r2SCAN calculations in GPAW are run one candidate at a time to find which of 13 crystals that contain arsenic has a minimum direct gap of 1.646 eV, within 0.060 eV. Relaxation of the structures had been done with LDA in advance. The table lists the mean atomic mass of each candidate, which is already known.

| candidate | structure | mean atomic mass (u) |
|---|---|---|
| Al2BiAs | R3m | 84 |
| Al2GaAs3 | I-4m2 | 58 |
| Ga3SbAsP | Imm2 | 73 |
| GaAlAs2 | Cm | 62 |
| Al2In2As3P | Pm | 67 |
| GaInAsP | R3m | 73 |
| Al2SbAs | P-4m2 | 63 |
| Al4GaAs5 | Imm2 | 55 |
| Ga3AsP2 | I-4m2 | 58 |
| Ga3AlAs4 | Cm | 67 |
| Ga5InAs3P3 | P3m1 | 65 |
| B3AsPN | P3m1 | 25 |
| K5AuAsP | P6_3mc | 62 |

Among crystals that contain arsenic, a higher mean atomic mass has mostly gone with a smaller minimum direct gap in earlier results. The search uses this as a guide.

First, Al2SbAs is calculated, giving 1.195 eV. Too low. Next comes Al4GaAs5, whose mean atomic mass is lower at 55 u, and it gives 1.829 eV. Al2GaAs3 follows, as its mean atomic mass of 58 u is higher and the last result was too high. The result is 1.854 eV. Contrary to the rule of thumb, the value for Al2GaAs3 is further from the target, so more than mean atomic mass matters. The search proceeds. GaAlAs2 follows, as its mean atomic mass of 62 u is higher and the last result was too high. The result is 1.662 eV. That value lies within the tolerance, and the search among crystals ends here after four runs.